Sought is the one among 13 crystals that contain palladium whose shear modulus equals 44 GPa within 1 GPa. Each candidate is calculated in turn with EAM using LAMMPS.

The table below lists the volume per atom of each candidate, taken from earlier calculations.

| candidate | structure | volume per atom (Å³) |
|---|---|---|
| CoNi2PdPt | Pm | 12.5 |
| CoNiPdPt | P4mm | 12.9 |
| Fe9CoPd2 | P4/mmm | 12.1 |
| Fe3Pd2 | R-3m | 13.1 |
| Co2PdPt | P4mm | 13.0 |
| Fe2CoPd3 | Amm2 | 13.3 |
| Co3Pd | Cu3Au type | 12.3 |
| CoNi2Pd2 | R3m | 12.8 |
| FePd3 | Cu3Au type | 14.0 |
| Fe2CoPd | P2/m | 12.4 |
| TiPdPt2 | P4mm | 15.6 |
| AgPd3 | Cmmm | 15.2 |
| Ni3Pd | Cu3Au type | 12.0 |

Guiding the choice is a trend seen in earlier results for crystals that contain palladium: a larger volume per atom mostly goes with a lower shear modulus. The search begins with Fe2CoPd, which gives 47 GPa. Since the result is too high, the next candidate has a larger volume per atom. CoNi2Pd2, with 12.8 Å³, gives 53 GPa. Against the rule of thumb, CoNi2Pd2 moved the result away from the target. Clearly the volume per atom is not the only factor, and the search goes on. With the value above the target, FePd3 is tried next for its larger volume per atom of 14.0 Å³. The result is 59 GPa. For FePd3, the value moved the wrong way despite the volume per atom, which shows that the volume per atom does not decide everything. The search continues from here. The next candidate, TiPdPt2, has a larger volume per atom (15.6 Å³), as the last result was too high. It gives 45 GPa. Since the result falls within the tolerance of the target, this crystal is the answer and the search ends.